For Si2P2O (Cmc2_1), we vary the biaxial strain in the (001) plane until the minimum direct gap matches 2.428 eV within 0.020 eV. All runs use HSE06 in VASP. We relax all crystal structures with PBE before these calculations. The available settings are limited to -2, -1, 0, +1 and +2 %.

The first run, at 0 %, gives 2.527 eV. The result lies above the target, so we probe +2 % to see which way the value moves. This run gives 2.701 eV. The last two runs define a straight line that meets the target at about −1.1 %. We therefore calculate at −1 %, the nearest option, which gives 2.422 eV. The result meets the target of 2.428 eV within the tolerance, so the search stops after three runs.

The following table collects every run from this section, in the order of execution.

| strain (%) | minimum direct gap (eV) |
|---|---|
| 0 | 2.527 |
| 2 | 2.701 |
| −1 | 2.422 |